Screening of crystals that contain germanium for a target density

Among 13 crystals that contain germanium, a crystal with a density of 6.14 g/cm³ within 0.30 g/cm³ is sought. The density is calculated for one candidate at a time, with PET-OMat-S in UPET 0.3.1.

Known values of mean atomic mass for all candidates are given in the following table.

| candidate | structure | mean atomic mass (u) |
|---|---|---|
| Ni2Pd2Si3Ge | Pm | 61 |
| Si3GeSn2N8 | C2 | 36 |
| SiGe2C5 | I-42m | 29 |
| Ti3Co3Si2Ge | P-6 | 50 |
| MgGeB2C | Pmn2_1 | 26 |
| CoPt3Si2Ge2 | P4mm | 106 |
| IrRu3Ge4 | R3 | 98 |
| ZrWSi2Ge2 | C2 | 79 |
| Ge2TeSe | R-3m | 88 |
| GeSn6C | Cm | 100 |
| Pt2Ir2SiGe | P3m1 | 146 |
| Co2Pd2SiGe | Pm | 72 |
| WSiGe | P4/nmm | 95 |

For crystals that contain germanium, earlier results indicate that the density is mostly higher where the mean atomic mass is higher. Candidates are chosen accordingly.

The first candidate is SiGe2C5, with a calculated density of 4.87 g/cm³. As the last value lies below the target, Si3GeSn2N8, with a higher mean atomic mass of 36 u, follows. It yields 5.09 g/cm³. With the result too low, Ni2Pd2Si3Ge is calculated next, as its mean atomic mass of 61 u is higher. The value obtained is 7.20 g/cm³. A straight line through the last two results puts the target at a mean atomic mass of about 48 u. Of the remaining candidates, Ti3Co3Si2Ge comes nearest (50 u) and gives 6.27 g/cm³. This crystal is therefore the one sought, and the search ends after four runs.